**Volume per atom of Na2PtH4 (I4/mmm) as a function of biaxial strain in the (100) plane**

Task: find the biaxial strain in the (100) plane that brings the volume per atom of Na2PtH4 (I4/mmm) to 12.545 Å³ (tolerance 0.060 Å³). Method: PET-OMAD-S, program: UPET. Admissible settings: -3, -1.5, 0, +1.5 and +3 %. No intermediate values can be computed.

First run: 0 %, result 12.784 Å³. The value so far is too high. Since stretching a crystal usually gives it more volume, the next run uses −3 %. It gives 12.226 Å³. Fitting a straight line to the last two runs gives roughly −1.3 %. The closest setting is −1.5 %, where the value is 12.506 Å³. This meets the target 12.545 Å³ within the tolerance. The search ends, having taken three runs.